I search 16 crystals that contain germanium for a volume per atom of 28.15 Å³, within 0.80 Å³, calculating each candidate in turn with r2SCAN in the unnamed code. The table below lists the mean atomic mass of each candidate, which is already known.

```
candidate,structure,mean atomic mass (u)
K2Au2GeSe4,Fddd,95.63
LiGePb,P6_3/mmc,95.59
SiGe4Sn3,Cm,84.34
Pd2SiGe,Pmc2_1,78.39
Ti2VSi4Ge2,C222,44.92
Ni3Pt5Si7Ge,Pm,88.79
TiVGe2,P4/mmm,61.02
BaAuSi2Ge,I4mm,92.62
SiGe4SnN8,Pm,39.24
Ge4SnPb3,I-42m,128.85
ZrGeO4,I4_1/a,37.98
MgGeSb2,Pna2_1,85.11
GeO2,Pbcn,34.88
Ti2Ge,P-62m,56.12
VW2Si3Ge3,Cm,80.09
CoAg2GeSe4,Pmn2_1,82.90
```

In earlier results for crystals that contain germanium, the volume per atom was mostly larger when the mean atomic mass was higher. This guides the search.

1. I start with ZrGeO4, which gives 10.48 Å³.
2. That is too low, so I take a crystal with a higher mean atomic mass next: K2Au2GeSe4, whose mean atomic mass is 95.63 u. It gives 28.55 Å³.

That matches the target of 28.15 Å³ within the tolerance, and I stop after two runs.